**Finding the biaxial strain in the (111) plane that gives Fe7Ni (Im-3m) a set maximum atomic spin moment**

Using PBE in GPAW 26.7.0, we searched for the biaxial strain in the (111) plane giving a maximum atomic spin moment of 2.546 μB for Fe7Ni (Im-3m), to within 0.006 μB. Runs were possible only at -1.6, -0.8, 0, +0.8 and +1.6 %.

We started at +0.8 %, which gave 2.619 μB. The value was above the target, and the direction was not yet known, so we tried -0.8 % next. This gave 2.544 μB. The value was within the tolerance, which ended the search. Between the runs, interpolation gave about -0.757 % for exactly 2.546 μB.